This section determines, by r2SCAN calculations in the unnamed plane-wave code, the strain along [110] under uniaxial stress for which the minimum direct gap of WO3 (P-42_1m) is 1.642 eV, within 0.008 eV. Results may be obtained at 0, +0.5, +1 and +1.5 %, but not at intermediate or other settings.

Starting at +1 %, the calculation gives 1.745 eV. The result exceeds the target, but one run does not indicate the direction of change. A second run at +1.5 % gives 1.809 eV. A linear estimate from the last two runs places the target near +0.20 %. The closest available setting is 0 %, which gives 1.642 eV. This result lies within the tolerance, and the search ended.

The table below lists each run in the sequence in which it was performed.

| strain (%) | minimum direct gap (eV) |
|---|---|
| 1 | 1.745 |
| 1.5 | 1.809 |
| 0 | 1.642 |